The aim is to find the pressure at which the shortest interatomic distance of NaAuO2 (C2/m) reaches 1.968 Å, within 0.002 Å. Calculations with PBEsol in the unnamed plane-wave code are used to answer this. Calculations are available only at the settings -2, -1, 0, 0.9, 2.1, 9, 15, 22.5 and 30 GPa.

At 0 GPa, the first calculation yields 2.009 Å. It is established that pressure usually brings the atoms closer together. Since the value so far is too high, the search moved to 2.1 GPa, where the calculation gave 2.005 Å. A straight line through the last two runs reaches the target at about 21.52 GPa. The nearest available setting is 22.5 GPa, which gives 1.976 Å. From the last two runs, a linear estimate puts the target at roughly 28.13 GPa. At 30 GPa, the nearest setting available, the result is 1.969 Å. The result falls within the tolerance, which ends the search after four runs.